We now ask which of 8 crystals that contain titanium has a density of states near the Fermi level of 0.407 states/eV per atom, within 0.040 states/eV per atom. The density of states near the Fermi level is calculated with RPBE in PySCF, one candidate at a time. The crystal structures were not relaxed with the same method. That step had already been done with PBEsol.

We already know the mean atomic mass of each crystal, and the table gives these values.

```json
[
  {"candidate": "HfTi3Si4", "structure": "Pmmm", "mean atomic mass (u)": 54.30},
  {"candidate": "TiN", "structure": "rock salt", "mean atomic mass (u)": 30.94},
  {"candidate": "TiMoN2", "structure": "P4/mmm", "mean atomic mass (u)": 42.96},
  {"candidate": "TiPt", "structure": "CsCl type", "mean atomic mass (u)": 121.47},
  {"candidate": "TiNi", "structure": "CsCl type", "mean atomic mass (u)": 53.28},
  {"candidate": "TiAlCo2", "structure": "P4/mmm", "mean atomic mass (u)": 48.18},
  {"candidate": "TiC", "structure": "P6_3/mmc", "mean atomic mass (u)": 29.94},
  {"candidate": "TiFe", "structure": "CsCl type", "mean atomic mass (u)": 51.86}
]
```

To choose among the candidates, we use a trend seen in earlier results for crystals that contain titanium: those with a higher mean atomic mass mostly show a higher density of states near the Fermi level.

We begin with TiPt, which gives 1.416 states/eV per atom.

Since the value is too high, the next candidate should have a lower mean atomic mass. We take HfTi3Si4, with 54.30 u, which gives 0.515 states/eV per atom.

The last two results give a linear estimate. The target should lie at a mean atomic mass of about 46.25 u. Among those left, TiAlCo2 is closest at 48.18 u. It yields 0.431 states/eV per atom.

The result lies within the tolerance, which makes this the crystal sought. No further candidates need to be checked.